## Search over pressure for a wanted minimum direct gap of PHF2 (P2_12_12_1)

Which pressure gives PHF2 (P2_12_12_1) a minimum direct gap of 2.8 eV within 0.1 eV? Runs with r2SCAN+D3(BJ) in VASP 6.6.1 answer this. Only the settings 0, 1.5, 3 and 6 GPa are available for runs.

First run at 0 GPa gives 3.4 eV. 1.5 GPa is tried next, as the first run, made at the outermost setting, came out too high and left settings on one side only. Result: 3.1 eV. The last two runs, joined by a straight line, put the target near 3.0 GPa. At 3 GPa, the closest setting available: 2.8 eV. The search is complete after three runs, as this result lies within tolerance.